**On the pressure required for a chosen product of resistivity and mean free path in Li2AuGe (F-43m)**

Using VASP at the PBE level, we search for the pressure at which Li2AuGe (F-43m) attains a product of resistivity and mean free path of 11.25 ×10⁻¹⁶ Ω m², to within 0.03 ×10⁻¹⁶ Ω m². Runs are available exclusively at 0, 1.5, 3 and 4.5 GPa, and no intermediate settings were examined.

Starting at 4.5 GPa, we obtain 10.76 ×10⁻¹⁶ Ω m². The starting setting lay at the end of the available range and produced a value that was too low. Only settings on one side are thus admissible, and 3 GPa, tested next, gives 10.89 ×10⁻¹⁶ Ω m². A straight line through the last two runs reaches the target at approximately -1.2 GPa. The nearest available setting, 0 GPa, gives 11.27 ×10⁻¹⁶ Ω m². Agreement with 11.25 ×10⁻¹⁶ Ω m² is thus achieved within the tolerance, concluding the search after three runs.